Task: find which of 10 crystals that contain carbon had a volume per atom of 10.46 Å³, within 0.30 Å³. The volume per atom was calculated with PBE in the unnamed plane-wave code, one candidate at a time.

Before the runs, the mean atomic mass of all candidates was available, as follows.

| candidate | structure | mean atomic mass (u) |
|---|---|---|
| Cd3C | Cu3Au type | 87.3 |
| WSi2C3 | P6/mmm | 46.0 |
| BeBC4 | P4/mmm | 11.3 |
| Ti5C | F-43m | 41.9 |
| Cd2C3 | R-3m | 52.2 |
| Hf2C5 | Pmmm | 59.6 |
| BaC3 | P6_3/mmc | 43.3 |
| Si2C | I4/mcm | 22.7 |
| InC2 | Pa-3 | 46.3 |
| Al3C | I4/mmm | 23.2 |

Earlier results for crystals that contain carbon showed that those with a higher mean atomic mass mostly had a larger volume per atom. This guided the choice of candidates.

First candidate: InC2. Its volume per atom came out as 14.30 Å³. Result too high. Moved to a lower mean atomic mass with Al3C (23.2 u): 13.49 Å³. Too high, so a crystal with a lower mean atomic mass was taken next: BeBC4 (mean atomic mass 11.3 u). It gave 6.42 Å³. A linear estimate gave a mean atomic mass of about 18.1 u for the target. Among the remaining crystals, Si2C (22.7 u) came nearest. It gave 11.50 Å³. Stopped the search after four runs. The results and the search rule placed the mean atomic mass of the wanted crystal between 11.3 u and 22.7 u. No remaining candidate had a mean atomic mass in that range. The closest was Si2C, with 11.50 Å³.